## Search over strain along [110] under uniaxial stress for a given density of PbTe (rock salt)

The question addressed here is which strain along [110] under uniaxial stress gives PbTe (rock salt) a density of 7.912 g/cm³, to within 0.009 g/cm³. Runs are carried out with HSE06 in the unnamed code. It should be borne in mind that the workflow permits runs at 0, +1.5, +3 and +4.5 % alone.

Starting at +4.5 % yields 7.894 g/cm³.

It is known that stretching a crystal usually lowers its density. With the present value too low, the search therefore moves to +1.5 %, which returns 7.986 g/cm³.

The target therefore lies between the results at +1.5 % and +4.5 %, so the next run is at +3 %, between the two. It gives 7.940 g/cm³.

Between the adjacent settings +3 % and +4.5 % the result crosses 7.912 g/cm³, but neither result is within tolerance, so no available setting qualifies. The closest is +4.5 % (7.894 g/cm³). Interpolating linearly between them gives an estimate of about +3.9 %.